This search concerns TiH2 (fluorite): which share of Ti replaced by Nb gives a volume per atom of 7.68 Å³, within 0.03 Å³? Each run is a PBEsol calculation in Quantum ESPRESSO. The settings available for the runs are 0, 25, 50, 75 and 100 %, and no others.

At 0 %, the first result is 6.98 Å³.

The value from the first run, made at the extreme setting, is too low. With only one direction left, we take 25 % next. The result is 7.16 Å³.

From the last two runs, a linear estimate points to 97 %. Rounding to the nearest available setting, we run at 100 % and obtain 7.67 Å³.

The value lies within the tolerance of the target, so no further runs are needed.